Locating the biaxial strain in the (100) plane at which Ga4SnO8 (C2/m) attains a given mean nearest-neighbour distance

For Ga4SnO8 (C2/m), the biaxial strain in the (100) plane is sought at which the mean nearest-neighbour distance equals 1.888 Å to within 0.001 Å. The calculations employ GFN1-xTB and were run in tblite. Calculations can be carried out only at the following settings: 0, +1.5, +3 and +4.5 %.

The initial run was made at 0 % and produced 1.860 Å.

It is established that stretching a crystal usually moves its atoms apart. Given that the value so far is too low, the next setting to examine is +3 %, and its result is 1.879 Å.

A straight line through the last two runs reaches the target at about +4.4 %. The nearest available setting is +4.5 %, which gave 1.888 Å.

The search is therefore complete, having required three runs in total.

A summary of every run described above follows, listed in the order in which the runs were completed.

| strain (%) | mean nearest-neighbour distance (Å) |
|---|---|
| 0 | 1.860 |
| 3 | 1.879 |
| 4.5 | 1.888 |